How the pressure controls the lattice parameter c of Ti2Pt3Ir3B2 (P4mm)

In this exercise we ask at which pressure the lattice parameter c of Ti2Pt3Ir3B2 (P4mm) reaches 9.44 Å, within 0.03 Å. We answer the question with MACE-MPA-0 calculations in MACE 0.3.16. Keep in mind that runs are available only at 0, 3, 6 and 12 GPa, so the answer has to be one of these values.

The first calculation, at 6 GPa, yields 9.53 Å. Since the value is too high and pressure usually shortens the lattice parameters, there is no need to test settings on the other side. The next run, at 12 GPa, produces 9.39 Å. No available setting meets the target of 9.44 Å. It lies between the results for the neighbouring settings 6 GPa and 12 GPa, yet both miss it by more than the tolerance allows. Of these, 12 GPa comes closest with 9.39 Å, while linear interpolation between them places the target at roughly 9.9 GPa.